Finding the thickness of a hydrogen-capped film with (111) faces that gives Ge (diamond) a chosen minimum direct gap

The question here is at which thickness of a hydrogen-capped film with (111) faces the minimum direct gap of Ge (diamond) reaches 0.428 eV, to within 0.010 eV. We answer it with PBE calculations in SIESTA 5.4.2. The structures themselves come from an earlier relaxation with PBEsol, not from the method used for the properties. Only a fixed set of settings is available for the runs, namely 9.9, 13.1, 16.4 and 19.7 Å.

The first run, at 9.9 Å, gives 0.598 eV.

We started at the edge of the range of settings. That result was too high, which left only the settings on one side as candidates. Of these, 13.1 Å came next, with a result of 0.491 eV.

Since the last step helped but did not reach the target, we take 16.4 Å, further along, and get 0.426 eV.

The value is within the tolerance, which completes the search after three runs.